We searched for the biaxial strain in the (0001) plane that brings the volume per atom of Ta2N (P-31m) to 13.313 Å³ within 0.020 Å³, using HSE06 in the unnamed plane-wave code. Runs are available only at -1.5, -0.75, 0, +0.75 and +1.5 %.

The first run, at 0 %, gives 13.196 Å³. +0.75 % is run next, because the value is too low and stretching a crystal usually gives it more volume. It gives 13.320 Å³. This lies close enough to the target of 13.313 Å³, and the search is complete after two runs. By interpolation, the value 13.313 Å³ itself lies at about +0.708 %.